For NdMn6Ge6 (P6/mmm), the share of Ge replaced by Si is sought at which the net spin moment per atom equals 1.080 μB, with a tolerance of 0.005 μB. The values are obtained from calculations with PBE in VASP. Results can be obtained at 0, 16.7, 50 and 83.3 %, and at no other settings.

The first run, at 83.3 %, gives 1.018 μB.

At the limit of the range the value obtained was lower than required. The search therefore moves inward to 16.7 %, for which the calculation gives 1.094 μB.

The target lies between the results at 16.7 % and 83.3 %. The next run is therefore made at 50 %, between these two settings, and gives 1.071 μB.

No available setting reproduces the target of 1.080 μB within the tolerance. It lies between the results for the neighbouring settings 16.7 % and 50 %, of which 50 % comes closer, giving 1.071 μB. A straight line through the two results reaches the target at approximately 37 %.